At which share of As replaced by P does the density of Al3Ga2InAs6 (Cm) come to 4.56 g/cm³, within a tolerance of 0.06 g/cm³? This is established through calculations with PBEsol using the unnamed code. The set of permitted settings comprises 0, 16.7, 66.7, 83.3 and 100 % and nothing beyond these.

The starting point is 83.3 %, which gives 3.64 g/cm³. As the value is too low and the direction of change is not yet known, a second run at 16.7 % is performed, with a result of 4.43 g/cm³. A linear estimate based on the last two results places the target near 6 %. The run is therefore made at 0 %, the closest available setting, and yields 4.60 g/cm³. The value falls within the accepted tolerance, which brings the search to an end after three runs.